This workflow looks for the biaxial strain in the (001) plane that brings the density of states near the Fermi level of Nb3Si (Pm-3n) to 1.210 states/eV per atom, with a tolerance of 0.010 states/eV per atom. The calculations use r2SCAN in VASP. Only the settings -2.25, -1.5, -0.75 and 0 % can be computed.

Starting at -2.25 %, the calculation returns 1.004 states/eV per atom.

With the first run at the edge of the available settings already too low, the search can only continue in one direction. It proceeds to -0.75 %, where the result is 1.216 states/eV per atom.

That is close enough to the target of 1.210 states/eV per atom, and the search stops after two runs.